For NaLiTa2O4 (P-3m1), the aim was to find the biaxial strain in the (0001) plane at which the minimum direct gap came to 1.485 eV, to within 0.030 eV. This was done by calculations with PBEsol, using SIESTA. No settings other than -0.8, 0, +0.8 and +1.6 % could be used for the runs.

The first run, at −0.8 %, gave 1.935 eV. The first run used the extreme setting at one end of the available range, and its value was already too high. Only settings on one side of it could therefore bring the value down, and the next run used 0 %, which gave 1.704 eV. A straight line through the last two runs reached the target at about +0.76 %. The nearest available setting was +0.8 %, which gave 1.483 eV. This lay within the tolerance of the target, and the search ended there after three runs.